### Which biaxial strain in the (11-20) plane puts the mean nearest-neighbour distance of SiC (R3m) where I want it

I want to find the biaxial strain in the (11-20) plane at which the mean nearest-neighbour distance of SiC (R3m) reaches 1.873 Å, within 0.002 Å, using PBEsol calculations in the unnamed code. The settings open to me are -2, -1, 0, +1 and +2 %, and nothing else.

The first run, at -2 %, gives 1.859 Å. Result is too low. From physics, stretching a crystal usually moves its atoms apart. Next I ran 0 %, and it gave 1.886 Å. The linear estimate from the last two runs is about -1.0 %. I used -1 %, the closest setting, and got 1.872 Å. This is within tolerance, so the search ends after three runs.